Matching a wanted minimum direct gap within crystals of two elements

Which of these 11 crystals of two elements has a minimum direct gap of 5.13 eV, within 0.09 eV? The minimum direct gap is calculated for one candidate at a time with r2SCAN+rVV10 in VASP 6.6.1. All structures had been relaxed with PBEsol before these calculations.

For guidance, here is the known mean atomic mass of each candidate.

<table>
<tr><th>candidate</th><th>structure</th><th>mean atomic mass (u)</th></tr>
<tr><td>Bi2Se3</td><td>Pnma</td><td>131</td></tr>
<tr><td>Bi2O3</td><td>P-42_1c</td><td>93</td></tr>
<tr><td>RuAs2</td><td>Pnnm</td><td>84</td></tr>
<tr><td>SnO2</td><td>Pbcn</td><td>50</td></tr>
<tr><td>Si3N4</td><td>P6_3/m</td><td>20</td></tr>
<tr><td>Nb2O5</td><td>Pmmn</td><td>38</td></tr>
<tr><td>Mg3Sb2</td><td>P-3m1</td><td>63</td></tr>
<tr><td>Ga2O3</td><td>C2/m</td><td>37</td></tr>
<tr><td>Ta2O5</td><td>Pmmn</td><td>63</td></tr>
<tr><td>SnSe2</td><td>I-42d</td><td>92</td></tr>
<tr><td>TiO2</td><td>Pbcn</td><td>27</td></tr>
</table>

We can use a trend seen before in crystals of two elements: a higher mean atomic mass mostly comes with a smaller minimum direct gap. It points to the next candidate. Candidate one is RuAs2, which gives 0.96 eV. The value falls short, so we pick Si3N4, with a lower mean atomic mass of 20 u. Its result is 5.15 eV. That fits the target of 5.13 eV. The crystal is found after two runs.